Selection of a crystal by effective electron mass from crystals of space group P-3m1

This search looked for an effective electron mass of 0.21 mₑ, within 0.02 mₑ, among 13 crystals of space group P-3m1. The effective electron mass was computed candidate by candidate with PBE in FLEUR MaX-R8.1.

Each candidate's band gap, as obtained in earlier calculations, is given in the following table.

| candidate | band gap (eV) |
|---|---|
| AlGaAg2O4 | 0.99 |
| Y4AlGaN6 | 0.74 |
| K3IBr2 | 3.69 |
| KTlCl2 | 3.70 |
| Na2AlGaO4 | 1.31 |
| AlGaCu2O4 | 1.19 |
| GaInCu2O4 | 0.34 |
| BaSrMg4Bi4 | 0.43 |
| Ag3HBr2 | 0.65 |
| YIn2N3 | 0.75 |
| Ga2InN3 | 0.30 |
| KTlI2 | 2.97 |
| ScAlCu2O4 | 1.76 |

For crystals of space group P-3m1, earlier results indicated that the effective electron mass was mostly larger when the band gap was larger. Candidates were picked on that basis.

For K3IBr2, the first candidate, the result was 0.38 mₑ. Since the value exceeded the target, ScAlCu2O4 was chosen for its smaller band gap of 1.76 eV. Its result was 0.59 mₑ. With ScAlCu2O4 the result moved away from the target, contrary to the rule of thumb. More than the band gap was involved, so the search went on. Since the value exceeded the target, Ga2InN3 was chosen for its smaller band gap of 0.30 eV. Its result was 0.22 mₑ. This crystal met the target, so the search stopped here.